The question addressed here is which biaxial strain in the (0001) plane brings the in-plane stress of Zn5NiO6 (P3m1) to -3.28 GPa, to within 0.30 GPa, and it is answered by a series of CHGNet 0.3.0 calculations with the chgnet package. Runs are available at -2, -1, +1 and +2 % and at no other setting.

At +1 %, the starting point of the search, the result is 1.76 GPa. As the current result is too high and more stretching needs more tensile stress, the search continues on the side this indicates, with -2 %. That run gives -3.25 GPa. With this value inside the tolerance, the search is complete after two runs.